# Finding a crystal of the required band gap among crystals that contain zinc

Runs with HSEsol in VASP are made on 9 crystals that contain zinc, one candidate at a time, to find one with a band gap of 1.7 eV to within 0.1 eV. Before these calculations, all structures were relaxed with PBEsol. The mean atomic mass is available for all the candidates, as follows.

| candidate | mean atomic mass (u) |
|---|---|
| Zn4TeSe2S (Pm) | 72.39 |
| ZnSe (P6_422) | 72.18 |
| MgZnO2 (P4/mmm) | 30.42 |
| Zn3Hg2Se3S2 (R3m) | 89.84 |
| Zn5TeS4 (I-4m2) | 58.27 |
| ZnSn4Te4Se (R3m) | 112.96 |
| ZnGeBi2O6 (R3) | 65.20 |
| MgZn2Pb3Te6 (P3m1) | 128.52 |
| ScZnAlO4 (R3m) | 28.76 |

Among crystals that contain zinc, a higher mean atomic mass has mostly gone with a smaller band gap in earlier results. The search uses this as a guide.

The first candidate is ZnSn4Te4Se, and its band gap comes out as 0.0 eV. Since that is too low, ZnSe is run next for its lower mean atomic mass (72.18 u). It gives 1.7 eV. That matches the target of 1.7 eV. Search closed after two runs.